Among 12 crystals of three elements, we are looking for one whose density is 3.40 g/cm³, to within 0.10 g/cm³. Each candidate is calculated in turn with PBEsol+D3 in GPAW.

The mean atomic mass of the candidates is already available and is listed here.

```
candidate                  mean atomic mass (u)
SiGeC6 (P-4m2)                            21.60
GaBiS3 (R3c)                              74.98
SnSeS (P3m1)                              76.58
CsNa2P (Heusler)                          52.47
Mg3ZnSe4 (P-43m)                          56.77
Ga2AsP (Cm)                               61.34
CsPbF3 (cubic perovskite)                 79.42
MgCdTe2 (I-42d)                           97.98
Ga4SeS3 (P3m1)                            56.76
AlGa3Sb4 (P3m1)                           90.40
Al6AsP5 (P3m1)                            32.64
B2PN (P-4m2)                              16.65
```

Earlier results for crystals of three elements show that those with a higher mean atomic mass mostly have a higher density as well. We use this to guide the choice among the candidates.

The search opens with Al6AsP5, whose calculated density is 2.63 g/cm³. We are too low, which points to a crystal with a higher mean atomic mass. With 56.76 u, Ga4SeS3 fits, and it gives 4.35 g/cm³. Drawing a straight line through the last two results, we expect the target near a mean atomic mass of 43.44 u. The closest remaining candidate is CsNa2P, at 52.47 u, which gives 3.34 g/cm³. That makes this crystal the one we wanted, and the search is done.